To find the strain along [110] under uniaxial stress that brings the volume per atom of Si (diamond) to 20.385 Å³ within 0.010 Å³, a series of SevenNet-0 calculations was run in SevenNet. Calculations are, however, available only at -1.5, -0.75, 0, +0.75 and +1.5 %, so the answer must be drawn from these settings alone.

The first run, at −0.75 %, gives 20.314 Å³.

+0.75 % is the setting taken next. The reasoning is straightforward: the value is at present too low, and stretching a crystal usually gives it more volume. At +0.75 % the calculation gives 20.454 Å³.

Drawing a straight line through the two most recent results, one expects the target at roughly +0.01 %. At 0 %, the nearest available setting, the value is 20.382 Å³.

With the target met to within the tolerance, nothing further is required.